### Finding the wanted band gap among crystals that contain fluorine

You want to know which of 8 crystals that contain fluorine comes to a band gap of 7.48 eV, give or take 0.20 eV. I work through them one at a time with PBEsol in Quantum ESPRESSO. The structures come from an earlier relaxation with PBE, not with the method used here.

The mean atomic mass is known for all candidates, as listed below.

<table>
<tr><th>candidate</th><th>mean atomic mass (u)</th></tr>
<tr><td>K2CrTlF6 (Fm-3m)</td><td>45</td></tr>
<tr><td>NaLi3F4 (Pm-3m)</td><td>15</td></tr>
<tr><td>KF (rock salt)</td><td>29</td></tr>
<tr><td>BaNaGaF6 (P312)</td><td>38</td></tr>
<tr><td>MgF2 (rutile)</td><td>21</td></tr>
<tr><td>ZnPb2F6 (I4/mmm)</td><td>66</td></tr>
<tr><td>H4NF (P6_3mc)</td><td>6</td></tr>
<tr><td>Cd2ClOF (Cmme)</td><td>59</td></tr>
</table>

For crystals that contain fluorine, earlier results show the band gap mostly falling as the mean atomic mass rises. I use this to pick the next candidate.

1. I start with MgF2, which gives 6.70 eV.
2. The value is too low. Next is NaLi3F4, with a lower mean atomic mass of 15 u, and it gives 7.46 eV.

This meets the target 7.48 eV within the tolerance, and the search ends with this crystal.